The minimum direct gap of LuAl2GaO6 (R3) depends on the biaxial strain in the (10-10) plane. Using PBE+D3 in SIESTA 5.4.2, we search for the setting that brings it to 3.3 eV, within 0.1 eV. The calculations use structures that had previously been relaxed with PBE. Each run must use one of the following settings: -1.2, 0, +1.2 and +2.4 %.

We begin at 0 % and obtain 3.8 eV. This is too high. Since a single run does not show in which direction to proceed, a second run is made at +1.2 %. It gives 3.6 eV. From the last two runs, a linear estimate gives about +3.0 %. The next run is made at +2.4 %, the setting closest to it, with the result 3.3 eV. This agrees with the target of 3.3 eV within the tolerance, which concludes the search after three runs.